I looked for a surface energy of 1.748 J/m², within 0.060 J/m², among 15 films with (111) faces. Each candidate was calculated in turn, using CHGNet 0.3.0 in the chgnet package. Earlier calculations give the mean nearest-neighbour distance for each candidate:

\begin{tabular}{lrrr}
\hline
candidate & crystal structure & film & mean nearest-neighbour distance (Å) \\
\hline
Ru(111) & fcc & 6.5 Å & 2.64 \\
K2S(111) & antifluorite & 17.2 Å & 3.24 \\
Cu2O(111) & Pn-3m & 5.0 Å & 1.83 \\
Tb3Al(111) & Cu3Au type & 5.5 Å & 3.17 \\
Ni3Sn(111) & Cu3Au type & 4.2 Å & 2.47 \\
ScPt3(111) & Cu3Au type & 6.9 Å & 2.79 \\
VPt3(111) & Cu3Au type & 8.9 Å & 2.63 \\
Sn(111) & fcc & 8.2 Å & 3.30 \\
FeNi3(111) & Cu3Au type & 6.0 Å & 2.48 \\
YSn3(111) & Cu3Au type & 8.0 Å & 3.24 \\
Ni3Pd(111) & Cu3Au type & 4.2 Å & 2.45 \\
Pd3Sn(111) & Cu3Au type & 13.8 Å & 2.81 \\
Ti(111) & fcc & 19.0 Å & 2.83 \\
Au(111) & fcc & 16.8 Å & 2.91 \\
Mo(111) & bcc & 12.8 Å & 2.63 \\
\hline
\end{tabular}

For films with (111) faces, earlier results show a clear trend. A larger mean nearest-neighbour distance usually means a lower surface energy. So I picked candidates with that in mind.

The first candidate was Mo(111). Its surface energy came out at 2.403 J/m². Too high. Next was Au(111), with a larger mean nearest-neighbour distance of 2.91 Å. The result was 0.356 J/m². A linear estimate from the last two results points to a mean nearest-neighbour distance near 2.72 Å. The closest remaining candidate is ScPt3(111) (2.79 Å). The result was 0.965 J/m². Drawing a straight line through the last two points gives a mean nearest-neighbour distance of roughly 2.64 Å. Ru(111), at 2.64 Å, is the nearest one left. It gave 1.726 J/m². That matches 1.748 J/m² within the tolerance. This is the one. It took four runs.